Goal: a volume per atom of 11.203 Å³ for Fe3Co10Pt (P3m1), within 0.040 Å³, by choosing the biaxial strain in the (0001) plane. Method: PET-OMat-S, run in UPET. Only the settings -2, -1, 0, +1 and +2 % are open to us.

The first run, at 0 %, gives 11.465 Å³. At this point the value is too high. A known fact helps here: stretching a crystal usually gives it more volume. It points the search toward -2 %. The value for -2 % is 10.938 Å³. Draw a straight line through the last two results. It meets the target near -1.0 %. We run the nearest setting, -1 %, and get 11.204 Å³. That result is close enough to the target of 11.203 Å³. The search stops here.